## Screening crystals that contain mercury by formation energy

The task is to find which of 13 crystals that contain mercury comes to a formation energy of -0.13 eV/atom, allowing 0.02 eV/atom. The candidates are calculated with rVV10 in the unnamed plane-wave code, one at a time. The table below lists the known mean atomic mass for each of the candidates.

```
candidate	structure	mean atomic mass (u)
HgPbS2	P3m1	118.0
HgH4C3Br2N	P-1	37.7
HgSnSe2	P-6m2	119.3
HgPbS2	P-6m2	118.0
HgSe	P3_221	139.8
HgSnTeSe	R3m	131.5
ZnHgSn2O4	P4/nmm	70.9
ZnHg2S3	P1	93.8
HgH4C3NCl2	P-1	29.6
HgGeS	P3m1	101.8
Zn2HgS3	P1	71.3
Hg2TeO3	Pma2	96.1
ZnHgSn2S4	P4/nmm	79.0
```

Earlier results for crystals that contain mercury show that those with a higher mean atomic mass mostly also have a higher formation energy. This was used to guide the choice of candidates. The first candidate is Hg2TeO3, and its formation energy comes out as -0.67 eV/atom. Since the result is below the target, a crystal with a higher mean atomic mass is chosen next. This is HgSe, whose mean atomic mass is 139.8 u, and it gives -0.14 eV/atom. The result is within the tolerance, which means this crystal is the answer, found after two runs.